Objective: the pressure at which Si3Ge3N8 (Pm) has a lattice parameter b of 2.986 Å, to within 0.001 Å. Method: PBEsol as implemented in the unnamed plane-wave code. Calculations are available only at the following settings: 0, 2, 4 and 6 GPa.

Starting at 0 GPa, the calculation returns 2.995 Å.

The result so far is too high. Given that pressure usually shortens the lattice parameters, 2 GPa is chosen next and yields 2.986 Å.

This lies within the tolerance, and the search ends.